## C (P6_3/mmc): biaxial strain in the (0001) plane required for a given in-plane stress

Task: find the biaxial strain in the (0001) plane that brings the in-plane stress of C (P6_3/mmc) to -6.168 GPa (tolerance 1.000 GPa). Method: LDA, program: SIESTA. The calculations are restricted to the settings -1, -0.5, +0.5 and +1 %.

A first calculation at +0.5 % returns 6.343 GPa. With the value too high, the next setting is chosen on the side indicated by physics: more stretching needs more tensile stress. This gives -0.5 %, with the result -6.816 GPa. The tolerance is met, so no further run is needed.